Using VASP with PBEsol, I determine which of 12 crystals of space group P4/mmm has a shear modulus of 46.1 GPa, to within 5.0 GPa, by calculating one candidate after another.

From earlier calculations I already have the volume per atom for every candidate:

| candidate | volume per atom (Å³) |
|---|---|
| InTlI2 | 34.9 |
| Mn6ZnGeC2 | 10.7 |
| FePt2Mo | 14.2 |
| CaMgS2 | 20.1 |
| ZrHf3N4 | 11.4 |
| YAlN2 | 11.9 |
| Ge2SeS | 20.3 |
| Cu2AgN | 15.1 |
| HgPt | 17.3 |
| ZrHfN2 | 11.6 |
| VWSi4 | 13.0 |
| TaRhRu2 | 14.3 |

Earlier results for crystals of space group P4/mmm show that those with a larger volume per atom mostly have a lower shear modulus. I use this to guide the choice of the next candidate. Run 1: TaRhRu2, with a shear modulus of 152.4 GPa. The last value is too high. I continue with Ge2SeS, whose volume per atom of 20.3 Å³ is larger, and get 50.2 GPa. With this crystal the target is met, and I end the search after two runs.